The task is to find, among 11 crystals of space group Pm that contain nitrogen, one with a band gap of 0.808 eV ± 0.090 eV. The candidates are calculated one after another with PBEsol in SIESTA 5.4.2. Before these calculations, the structures had been relaxed with a different method, PBE.

The search is guided by the mean atomic mass, which is known for all candidates:

| candidate | mean atomic mass (u) |
|---|---|
| Zr3HfSi2N8 | 44.31 |
| YAl2BN4 | 26.21 |
| Si2GeN4 | 26.40 |
| Zr2HfSi2GeN8 | 42.99 |
| YAlGa2N4 | 38.92 |
| LuSbPNF2 | 63.28 |
| ScAlGa2N4 | 33.43 |
| Si4GeSnN8 | 29.70 |
| Sc2AlGaIn2N6 | 41.69 |
| Al2InBN4 | 29.45 |
| HfSi3Pb2N8 | 56.37 |

For crystals of space group Pm that contain nitrogen, earlier results suggest that a higher mean atomic mass usually comes with a smaller band gap, so the choice follows that trend. The first candidate is ScAlGa2N4. Its band gap comes out as 2.590 eV. The result is above the target. The next candidate should have a higher mean atomic mass, and HfSi3Pb2N8 (mean atomic mass 56.37 u) gives 0.480 eV. This is too low, so a crystal with a lower mean atomic mass is taken next: Zr3HfSi2N8, with 44.31 u. It gives 1.742 eV. Taken together, the results so far and the rule that guided the search place the wanted crystal at a mean atomic mass between 44.31 u and 56.37 u. None of the untried candidates falls in that range, so the search ends without a match. The closest result was that of HfSi3Pb2N8, at 0.480 eV.